# Adjustment of pressure to set the mean nearest-neighbour distance of HfPbO3 (cubic perovskite)

Question: at which pressure does the mean nearest-neighbour distance of HfPbO3 (cubic perovskite) reach 2.2491 Å, within 0.0010 Å? The answer is obtained from CHGNet 0.3.0 calculations in the chgnet package. Calculations are available only at 0, 2, 4 and 6 GPa.

The first run, at 2 GPa, gives 2.2409 Å. The result is too low. The next setting, 0 GPa, was taken on the side indicated by the fact that pressure usually brings the atoms closer together. It gave 2.2490 Å. The deviation from the target 2.2491 Å is within the tolerance, so the search stops here.